**Dependence of the volume per atom of Ni3IrSi2Ge2 (Pm) on biaxial strain in the (100) plane**

The aim is to find the biaxial strain in the (100) plane at which Ni3IrSi2Ge2 (Pm) has a volume per atom of 13.764 Å³ within 0.030 Å³, using PBEsol calculations in VASP. Runs are available only at 0, +1.5, +3 and +4.5 %.

We begin at +1.5 % and obtain 13.333 Å³.

The last result is too low. Given that stretching a crystal usually gives it more volume, the search continues with +4.5 %. The result there is 13.765 Å³. This is within the tolerance, and the search ends.